# Exercise: screening arsenic-doped crystals that contain germanium for a chosen maximum gap near the Fermi level

I look among 13 arsenic-doped crystals that contain germanium for one with a maximum gap near the Fermi level of 0.326 eV, within 0.030 eV. Each candidate is calculated separately with r2SCAN in VASP 6.6.1.

Earlier calculations give the change in volume per atom for each candidate, as listed here.

\begin{tabular}{lrrr}
\hline
candidate & crystal structure & defect & change in volume (\%) \\
\hline
Si11Ge & Pmm2 & As-doped, cell of 24 atoms & 0.1 \\
GeN2 & Pa-3 & As-doped, cell of 24 atoms & 2.4 \\
Si5Ge2SnC4 & R3 & As-doped, cell of 24 atoms & 0.0 \\
Si5Ge2C & I-4 & As-doped, cell of 32 atoms & 0.0 \\
Ga2GeS & I-42d & As-doped, cell of 32 atoms & 0.9 \\
CdGeP2 & I-42d & As-doped, cell of 32 atoms & 0.7 \\
SiGe2 & Pm & As-doped, cell of 24 atoms & 0.3 \\
Si5Ge7 & R3 & As-doped, cell of 24 atoms & 1.1 \\
Si13Ge3 & R3m & As-doped, cell of 32 atoms & -0.2 \\
SiGe3O8 & Cmmm & As-doped, cell of 24 atoms & 28.8 \\
SiGe & wurtzite & As-doped, cell of 36 atoms & 0.1 \\
GeSn2Te2Se & P3m1 & As-doped, cell of 24 atoms & -2.8 \\
Si5Ge & Cm & As-doped, cell of 36 atoms & 0.3 \\
\hline
\end{tabular}

I choose the candidates using a trend from earlier results: among arsenic-doped crystals that contain germanium, the maximum gap near the Fermi level is mostly larger where the change in volume per atom is larger. Starting with As-doped Si5Ge2C, I find 0.462 eV. Since the value is too high, I move to As-doped GeSn2Te2Se, whose change in volume per atom is smaller at -2.8 %. The result is 0.263 eV. I draw a straight line through the last two points and read off a change in volume per atom of about -1.9 %. Among those left, As-doped Si13Ge3 (-0.2 %) is nearest, and I get 0.319 eV. This is the crystal I was looking for, so the search ends after three runs.